This work finds, by PBEsol calculations with VASP, the share of Sc replaced by Ti for which the density of states near the Fermi level of ScRu (CsCl type) equals 0.329 states/eV per atom to within 0.020 states/eV per atom. Runs are available at 0, 50, 75 and 100 % and at no intermediate values.

We start at 100 % and obtain 0.286 states/eV per atom.

Here the first setting, taken from one end of the range, gave too low a result. Consequently, the search moves to 50 %, which gives 0.504 states/eV per atom.

The target lies between the results at 50 % and 100 %, so 75 % is next. It gives 0.332 states/eV per atom.

This value is within the tolerance, and the search stops here after three runs.

By interpolation, a value of exactly 0.329 states/eV per atom lies at about 76.6 %.